# Search for the pressure that gives ZrTi4Nb3N8 (R3m) a target mean nearest-neighbour distance

The pressure is to be found at which ZrTi4Nb3N8 (R3m) has a mean nearest-neighbour distance of 2.1240 Å, within 0.0020 Å. Calculations are done with PET-OMAD-S in UPET. Runs can be performed at the following settings only: 0, 5, 10 and 20 GPa.

The first run is made at 0 GPa. Result: 2.1364 Å. So far the result is too high. It is known that pressure usually brings the atoms closer together. The next setting was therefore 10 GPa, which gave 2.1124 Å. A straight line through the two latest results meets the target at about 5.2 GPa. The setting 5 GPa is taken as nearest and gives 2.1237 Å. With this, the target of 2.1240 Å is matched within the tolerance. The search ends here.